# Adjusting the biaxial strain in the (001) plane to give Na12CuAgAu2O8 (Amm2) a chosen density

For Na12CuAgAu2O8 (Amm2), the task is to find the biaxial strain in the (001) plane at which the density comes to 3.774 g/cm³, give or take 0.009 g/cm³. The runs were done with PET-OMat-S in UPET 0.3.1. One thing to be aware of is that the setting cannot be varied freely. Runs are possible at -3, -2, -1 and 0 % and at no other values.

I started at 0 %, which gives 3.661 g/cm³. The current result is too low, and stretching a crystal usually lowers its density. Putting those two together, the next setting to try was -1 %. It gave 3.720 g/cm³.

The last two points, joined by a straight line, hit the target at about -1.9 %. The nearest setting to that is -2 %, which comes out at 3.778 g/cm³. That is within the tolerance, so the search stops here.

If it helps, this table lists each run from the first to the last.

\begin{tabular}{lr}
\hline
strain (\%) & density (g/cm³) \\
\hline
0 & 3.661 \\
-1 & 3.720 \\
-2 & 3.778 \\
\hline
\end{tabular}